## Dependence of the minimum direct gap of Si6GeC5 (P31m) on biaxial strain in the (0001) plane

At which biaxial strain in the (0001) plane does Si6GeC5 (P31m) attain a minimum direct gap of 1.713 eV, to within 0.030 eV? This was determined from PBE calculations performed with GPAW. Calculations are available only at the following settings: -2, -1, 0, +1 and +2 %.

The first setting, 0 %, gives a value of 1.568 eV. This lies below the target. A second run at +1 %, needed to determine the direction of change, yields 1.704 eV. The result is within the tolerance, so no further runs were required.